The study seeks the biaxial strain in the (001) plane at which SiGe (Imm2) has a mean nearest-neighbour distance of 2.369 Å, within 0.001 Å. We run PBEsol in VASP to find it. Runs are available at -1.5, -1, -0.5 and 0 % and at no other setting.

The first run, at 0 %, gives 2.377 Å. It is known that stretching a crystal usually moves its atoms apart. As the present result is too high, the search continues with −1 % and finds 2.365 Å.

A straight line through the two latest points meets the target near −0.67 %. At −0.5 %, the closest available setting, we obtain 2.371 Å. No available setting meets the tolerance. The neighbouring settings −1 % and −0.5 % bracket the target of 2.369 Å, yet both miss it. Of the two, −0.5 % comes closest at 2.371 Å. Linear interpolation places the target at about −0.67 %.

The next table gives each run from the description above in its original order.

| strain (%) | mean nearest-neighbour distance (Å) |
|---|---|
| 0 | 2.377 |
| −1 | 2.365 |
| −0.5 | 2.371 |